The task is to find, among 10 point defects in crystals that contain tungsten, one with a defect formation energy of 4.69 eV, give or take 0.06 eV. Each candidate is calculated in turn with PBE+D3(BJ) in GPAW.

For each candidate, the outward shift of the neighbours comes from earlier calculations. They are listed below.

```
candidate  crystal structure                                      defect  mean outward shift of neighbours (Å)
NbW3Se4S4                 Pm  Se vacancy (site 1 of 4), cell of 23 atoms                                 -0.07
WMoSe2S2                P3m1   S vacancy (site 4 of 4), cell of 35 atoms                                 -0.04
WMoSe4                 P-3m1          Se-on-W antisite, cell of 36 atoms                                  0.13
TaWSe2S2                P3m1                Ta vacancy, cell of 23 atoms                                  0.02
TaW2MoS8               P-6m2   S vacancy (site 3 of 4), cell of 35 atoms                                 -0.03
NbW2MoS8                P3m1   S vacancy (site 8 of 8), cell of 35 atoms                                  0.00
TaW3SeS7                P3m1   S vacancy (site 5 of 7), cell of 35 atoms                                 -0.02
W2SeS3                 P-3m1                Se vacancy, cell of 35 atoms                                 -0.06
W4Te3S5                   Pm   S vacancy (site 1 of 5), cell of 23 atoms                                 -0.03
TaWMo2S8                Pmm2  Mo vacancy (site 2 of 2), cell of 23 atoms                                  0.02
```

The choice of candidates draws on a trend seen in point defects in crystals that contain tungsten. There, a larger outward shift of the neighbours mostly goes with a higher defect formation energy.

First up is the S vacancy in TaW2MoS8, with a result of 3.60 eV. That is too low, so the next candidate should have a larger outward shift of the neighbours. The choice is the Ta vacancy in TaWSe2S2, whose outward shift of the neighbours is 0.02 Å. It gives 4.43 eV. This is below the target. A candidate with a larger outward shift of the neighbours should help, and the Se-on-W antisite in WMoSe4 has one, at 0.13 Å. Its result is 4.67 eV. It lies within the tolerance, so this is the crystal that was sought. The search took three runs.